Search among crystals that contain copper for a target formation energy

The question was which of 9 crystals that contain copper has a formation energy of -0.9070 eV/atom, within 0.0200 eV/atom. We calculated the formation energy for one candidate at a time with PBEsol in VASP 6.6.1. The table below gives the known mean atomic mass of each candidate.

```
candidate,structure,mean atomic mass (u)
V2Co3Cu3,C2/m,58.7
CdCu2SnSe2S2,P1,72.5
ZnCu2PbSe4,I-42m,89.4
Mn3ZnAl5Cu3,P4mm,46.3
Sc2CuSnN4,P-6m2,41.0
ZnCuO2,I-42d,40.2
CdCu5,P6/mmm,71.7
InCuAg2,Pmn2_1,98.5
ZnCu2SnSe2S2,Fmm2,66.7
```

Earlier results for crystals that contain copper showed that those with a higher mean atomic mass mostly have a higher formation energy. This guided the choice of candidates. A first calculation for CdCu5 gave 0.0961 eV/atom. This was too high, so a crystal with a lower mean atomic mass came next: ZnCuO2, whose mean atomic mass is 40.2 u. It gave -0.9184 eV/atom. It was within the tolerance, so this crystal was the one sought and the search stopped.